### Target volume per atom for BP (zinc blende): scan of strain along [111] under uniaxial stress

The volume per atom of BP (zinc blende) is to reach 11.396 Å³ within 0.030 Å³. The strain along [111] under uniaxial stress needed is found by calculations with PET-OMat-S in UPET. Calculations can be run at -4.5, -3, -1.5 and 0 % and at no other settings.

At -4.5 %: 11.319 Å³. Current value: too low. Because stretching a crystal usually gives it more volume, the search moves to -1.5 % and obtains 11.597 Å³.

By a straight line through the last two runs, the target lies at about -3.7 %. Run at -3 %, the nearest available: 11.457 Å³. Between -4.5 % and -3 % the result passes 11.396 Å³, but neither setting is close enough. Best available: -3 %, 11.457 Å³. Estimated crossing by linear interpolation: about -3.7 %.